## Effective electron mass across crystals that contain phosphorus: looking for a match

Target: an effective electron mass of 0.068 mₑ, within 0.010 mₑ, among 8 crystals that contain phosphorus. Calculations are PBE+D3(BJ) in CP2K 2026.2, one candidate per run. The structures are not relaxed at this level. I took them from an r2SCAN relaxation done beforehand. Listing the band gap of each candidate, taken from calculations done before:

```
candidate           band gap (eV)
AlGa2In3As2P4 (Cm)           0.68
NaSrIn3P4 (P-43m)            0.31
GeP2H5CI3 (Amm2)             0.98
B3PN2 (Imm2)                 0.86
GaIn2AsP2 (Cm)               0.39
AlGaInAsP2 (Cm)              0.98
PbP2H5CI3 (Amm2)             0.85
SnP2H5CI3 (Amm2)             1.09
```

Earlier results for crystals that contain phosphorus show that those with a larger band gap mostly have a larger effective electron mass. I use this to choose the next candidate. For GeP2H5CI3, the first candidate, the result is 0.345 mₑ. Above target. Next candidate: GaIn2AsP2, band gap 0.39 eV, which is smaller. It gives 0.035 mₑ. That is too low, so next is a crystal with a larger band gap: PbP2H5CI3, at 0.85 eV. It gives 0.255 mₑ. The result is above the target, so I picked AlGa2In3As2P4, with a smaller band gap of 0.68 eV. Result: 0.066 mₑ. This is within tolerance, so the search ends here after four runs.